The question was which of 10 films with (10-10) faces has a density of states near the Fermi level of 0.461 states/eV per atom, within 0.010 states/eV per atom. We calculated the density of states near the Fermi level for one candidate at a time with LDA in SIESTA. The mean nearest-neighbour distance of each candidate was already known from earlier calculations and is listed below.

| candidate | crystal structure | film | mean nearest-neighbour distance (Å) |
|---|---|---|---|
| VMoN2(10-10) | P-3m1 | 9.7 Å | 2.0171 |
| CrPtSbP(10-10) | – | 7 Å, P at the surface | 2.5424 |
| Ta2NbN3(10-10) | – | 9 Å, N at the surface | 2.0271 |
| CuSn(10-10) | NiAs type | 3.6 Å | 2.5153 |
| Cr3Te2Se(10-10) | – | 10 Å, Se at the surface | 2.6985 |
| Cr3Te2S(10-10) | – | 10 Å, S at the surface | 2.6511 |
| Nb3W2Mo4(10-10) | – | 12 Å, W at the surface | 2.6076 |
| Pb(10-10) | hcp | 9.0 Å | 3.3427 |
| TiO(10-10) | P-62m | 15.6 Å | 1.9896 |
| Ta2NbPN2(10-10) | – | 9 Å, P at the surface | 2.1478 |

We used a trend from earlier results for films with (10-10) faces: those with a larger mean nearest-neighbour distance mostly have a higher density of states near the Fermi level. First calculated was Ta2NbN3(10-10), with a density of states near the Fermi level of 0.505 states/eV per atom. This was too high, so a crystal with a smaller mean nearest-neighbour distance came next: TiO(10-10), whose mean nearest-neighbour distance is 1.9896 Å. It gave 0.442 states/eV per atom. Too low. The next candidate, VMoN2(10-10), had a larger mean nearest-neighbour distance of 2.0171 Å and came out at 0.499 states/eV per atom. No crystal was found. The rule used for the search, together with the results up to that point, placed the required mean nearest-neighbour distance between 1.9896 Å and 2.0171 Å. None of the remaining candidates had a value there. Of the crystals computed, TiO(10-10) came closest, with 0.442 states/eV per atom.